We search 15 crystals that contain sulfur for one with a band gap of 3.03 eV, within 0.10 eV, and calculate each candidate in turn with PBEsol in GPAW. For each candidate, we already know the formation energy from previous calculations. The table collects these values.

```
candidate   structure  formation energy (eV/atom)
VSnS4            Cmmm                       -0.49
Mg2SeS          I-42d                       -1.31
Li2Fe2CS         P4mm                       -0.35
PdTeS          Pca2_1                       -0.29
Na2S         P6_3/mmc                       -0.99
BaBeS2           P3m1                       -1.01
Sn3Se2S          Cmmm                       -0.44
Mg2ZnCdS3O         Pm                       -1.26
Hg2SeS         P4/mmm                       -0.11
SrCdS2O8         Amm2                       -1.85
CdPb2SeS2      I4/mmm                       -0.52
CaMgS2           R-3m                       -1.83
GeSnTeS3           P1                       -0.25
Cd3TeS2         I-4m2                       -0.52
W2MoS3O6         Cmmm                       -1.18
```

Earlier results for crystals that contain sulfur suggest a rule of thumb. If the formation energy is higher, the band gap is mostly smaller, and this steers the search.

First comes BaBeS2, with a result of 1.16 eV.

The result is too low. Next comes SrCdS2O8, whose formation energy is lower at -1.85 eV/atom, and it yields 2.99 eV.

The search ends with SrCdS2O8, which gives 2.99 eV.